At what biaxial strain in the (001) plane does the mean nearest-neighbour distance of Mo4Se7S (Pm) come to 2.5174 Å, within 0.0010 Å? Calculations with rev-vdW-DF2 in VASP 6.6.1 will settle this. It is worth stating the constraint explicitly: the only settings available for runs are -1.5, -0.75, 0, +0.75 and +1.5 %.

Starting at 0 %, we find 2.5064 Å.

The value so far is too low. Since stretching a crystal usually moves its atoms apart, the next setting should lie on the side this indicates, and so we take +1.5 %, which gives 2.5168 Å.

This result is within the tolerance, so the search is finished.